### Searching among crystals of space group Pm-3m that contain oxygen for a crystal with a chosen density

The search covers 10 crystals of space group Pm-3m that contain oxygen and looks for a density of 7.3 g/cm³, allowing 0.3 g/cm³. Candidates are calculated singly with PBE, using VASP.

Already known for every candidate, the mean atomic mass is given in the following table.

```
candidate,mean atomic mass (u)
ZnO,41
Ta3PbO,153
Ba3ZnO4,68
Au3ClO,128
K3OF,30
CeHf3O8,67
Al3BiO,61
Na3AlO3,21
MgZn3O4,36
LaO6,34
```

Among crystals of space group Pm-3m that contain oxygen, earlier results show that those with a higher mean atomic mass mostly have a higher density. This guides the choice of the next candidate.

1. The first candidate is Na3AlO3, whose density comes out as 2.9 g/cm³.
2. The result falls short of the target, so the search moves to Ba3ZnO4, whose mean atomic mass of 68 u is higher. It gives 5.6 g/cm³.
3. With the last result too low, Au3ClO is chosen next for its higher mean atomic mass of 128 u. Its calculation gives 11.3 g/cm³.

After three runs, the workflow stops without a crystal that meets the target of 7.3 g/cm³. The results and the search rule both point to a mean atomic mass between 68 u and 128 u, but no candidate left untried lies there. Of the crystals computed, Ba3ZnO4 came nearest, with 5.6 g/cm³.